Among 8 crystals of space group C2/m that contain oxygen, one with a band gap of 1.971 eV, within 0.050 eV, was sought. The band gap was calculated for one candidate at a time with VASP 6.6.1 at the optPBE-vdW level.

From earlier calculations, the following values of formation energy are available for the candidates.

```json
[
  {"candidate": "GeO2", "formation energy (eV/atom)": -1.746},
  {"candidate": "LaAlAu2O4", "formation energy (eV/atom)": -2.079},
  {"candidate": "LaScAu2O4", "formation energy (eV/atom)": -2.362},
  {"candidate": "Y2AlCu3O6", "formation energy (eV/atom)": -2.445},
  {"candidate": "ScIn2Cu3O6", "formation energy (eV/atom)": -1.711},
  {"candidate": "LaGaAu2O4", "formation energy (eV/atom)": -1.730},
  {"candidate": "LaInAu2O4", "formation energy (eV/atom)": -1.718},
  {"candidate": "Sc2InCu3O6", "formation energy (eV/atom)": -2.142}
]
```

Earlier results for crystals of space group C2/m that contain oxygen show that those with a higher formation energy mostly have a smaller band gap. This is used to guide the choice of candidates. For LaScAu2O4, calculated first, the result was 2.405 eV. Since the last result was too high, a candidate with a higher formation energy was taken. For LaAlAu2O4 (-2.079 eV/atom), 1.383 eV was obtained. A result below the target was obtained, so Sc2InCu3O6 was selected, having a lower formation energy of -2.142 eV/atom. The calculation gave 1.737 eV. The search was ended without a match. From the results obtained so far and the rule by which the search was guided, the formation energy of the wanted crystal is expected to lie between -2.362 eV/atom and -2.142 eV/atom, but none of the untried candidates falls in that interval. The closest result was obtained for Sc2InCu3O6, with 1.737 eV.